### Finding the biaxial strain in the (110) plane that gives ZrCo2Si2 (I4/mmm) a chosen density

The question here is which biaxial strain in the (110) plane gives ZrCo2Si2 (I4/mmm) a density of 6.766 g/cm³, to within 0.010 g/cm³. Calculations with PBE, run in the unnamed plane-wave code, are used to answer it. The possible settings for a run are limited to -3, -2, -1 and 0 %, so the answer has to be found among these values.

Run 1 is made at 0 %. It gives 6.504 g/cm³. The value so far is too low. Since stretching a crystal usually lowers its density, the next run moves to −2 %, which gives 6.685 g/cm³. From the last two results a linear estimate of −2.9 % follows. The nearest available setting to this is −3 %, which gives 6.769 g/cm³. The deviation from the target is now within the tolerance. The search therefore ends after three runs.